## Selecting a crystal from crystals that contain indium by its estimated Vickers hardness

The aim is to find which of 9 crystals that contain indium has an estimated Vickers hardness of 3.9 GPa, within 0.1 GPa. The estimated Vickers hardness is calculated for one candidate at a time, with r2SCAN in VASP.

The formation energy of each candidate is known from earlier calculations. The following table lists these values.

```
candidate           formation energy (eV/atom)
AlIn4P5 (I-4m2)                          −0.43
In4Sb3As (P-43m)                         −0.26
AlInSbP (P3m1)                           −0.33
AlIn4As5 (I-4m2)                         −0.43
GaInAs2 (P3m1)                           −0.38
In3SbAs2 (I-4m2)                         −0.32
InAs (zinc blende)                       −0.39
Ga3InN4 (Cm)                             −0.49
AlIn4Sb5 (I-4m2)                         −0.23
```

For crystals that contain indium, earlier results link formation energy and estimated Vickers hardness. Those with a higher formation energy mostly have a lower estimated Vickers hardness. This relation guides the choice.

1. The first calculation is for AlInSbP. It yields an estimated Vickers hardness of 4.9 GPa.
2. Since the result is too high, In3SbAs2 is chosen next for its higher formation energy of −0.32 eV/atom. It yields 3.8 GPa.

The target was 3.9 GPa, and this result lies within the tolerance. This crystal is therefore the one that was sought.